## A search for a set minimum direct gap across crystals of three elements

Among 10 crystals of three elements, we look for one whose minimum direct gap equals 1.26 eV within 0.10 eV. SIESTA calculates the minimum direct gap at the PBEsol level for one candidate at a time. The following table gives the formation energy of the candidates, taken from earlier calculations.

| candidate | structure | formation energy (eV/atom) |
|---|---|---|
| SrTiO3 | I4/mcm | -3.43 |
| Cs2TeCl6 | Fm-3m | -1.51 |
| W3MoO12 | Pmm2 | -2.15 |
| ZnHg2S3 | P3m1 | -0.55 |
| YTaO4 | P4/nbm | -3.44 |
| ScGaN2 | P4/nmm | -1.33 |
| K2PdBr4 | P4/mmm | -1.42 |
| LiInO2 | Cmmm | -1.72 |
| Ba6GeO8 | Fm-3m | -2.48 |
| ZrWO5 | I4mm | -2.61 |

For crystals of three elements, earlier results link a higher formation energy to a smaller minimum direct gap in most cases, and the search follows this trend.

The first calculation, for SrTiO3, returns a minimum direct gap of 1.89 eV.

Too high. The next choice is ZrWO5, with a higher formation energy of -2.61 eV/atom, and it returns 1.24 eV.

That result matches the target within the tolerance, and this crystal is the one the search looks for.